At what biaxial strain in the (0001) plane does the volume per atom of Se (P3_121) reach 24.746 Å³, within 0.070 Å³? This is determined by calculations with PBE+D3(BJ) in VASP. Only the settings -2, -1, 0, +1 and +2 % are available for runs.

A first run is made at 0 %. It gives 24.429 Å³. It is known that stretching a crystal usually gives it more volume. With the current value too low, this points to +1 % as the next setting, which gives 24.752 Å³. Since this is within the tolerance, the search is closed, having taken two runs in total. Interpolating between the runs gives about +0.98 % for a value of exactly 24.746 Å³.